### Choosing among films with (10-10) faces by ionisation energy

Which of 10 films with (10-10) faces has an ionisation energy of 5.61 eV, to within 0.09 eV? The ionisation energy is calculated for one candidate at a time, with HSE06@PBE in GPAW. The crystal structures had been relaxed with PBEsol before these calculations were carried out. The following table gives the band gap for each candidate, as found in earlier calculations.

```
candidate        crystal structure                     film  band gap (eV)
Al6SbAs5(10-10)               P31m                   12.2 Å           1.98
SnO2(10-10)                 P3_121                    7.6 Å           2.84
Ga3SbAs2(10-10)                  –  10 Å, Sb at the surface           0.76
Zn2CdSe3(10-10)             P6_3mc                    3.5 Å           2.85
NaLi2H3(10-10)               P-3m1                   13.1 Å           3.79
Zn4TeSe3(10-10)                  –  14 Å, Te at the surface           1.87
BaP2C(10-10)                  R-3m                    6.0 Å           0.45
AlP(10-10)                wurtzite                   13.4 Å           2.49
AlN(10-10)                wurtzite                   13.5 Å           3.97
MgZnO2(10-10)                 R-3m                    3.5 Å           3.07
```

To guide the choice, we rely on earlier results for films with (10-10) faces: where the band gap is larger, the ionisation energy is mostly higher as well. We start with Zn2CdSe3(10-10). Its ionisation energy is calculated to be 6.16 eV. The value lies above the target, and the next choice is therefore AlP(10-10), with a smaller band gap of 2.49 eV. Its result is 6.16 eV. The result is above the target, so we move to a crystal with a smaller band gap. We choose Zn4TeSe3(10-10) (1.87 eV), which gives 5.35 eV. A straight line through the last two results puts the target at a band gap of about 2.07 eV. Of the remaining candidates, Al6SbAs5(10-10) comes nearest (1.98 eV), and it gives 5.60 eV. This is the crystal we were looking for, so the search stops here.